In this exercise we ask at which pressure the mean nearest-neighbour distance of Ni4PdPt3Si8 (Pm) reaches 2.332 Å, within 0.003 Å. We answer the question with PET-OMat-S calculations in UPET. You are limited to the settings 0, 5, 10 and 20 GPa, and no runs can be made at values in between.

A first run at 0 GPa gives a value of 2.348 Å. Our current result is too high, and we know that pressure usually brings the atoms closer together. This tells us which side of the range to search, and the next run, with 5 GPa, gives 2.331 Å. This meets the target of 2.332 Å within the tolerance, and the search is complete. An interpolation between the runs places the exact value of 2.332 Å at about 4.71 GPa.